Here the strain along [110] under uniaxial stress is varied until the density of Ni3Si (Cu3Au type) lies within 0.004 g/cm³ of 8.173 g/cm³. Every run uses PBEsol and the program SIESTA. The settings at which a run can be made are -2.4, -1.6, -0.8 and 0 %, and none besides.

A first calculation at 0 % yields 8.117 g/cm³.

It is known that stretching a crystal usually lowers its density. With the present result too low, that points us towards −1.6 %, and the calculation there gives 8.174 g/cm³.

This lies within the tolerance, so we are finished after two runs.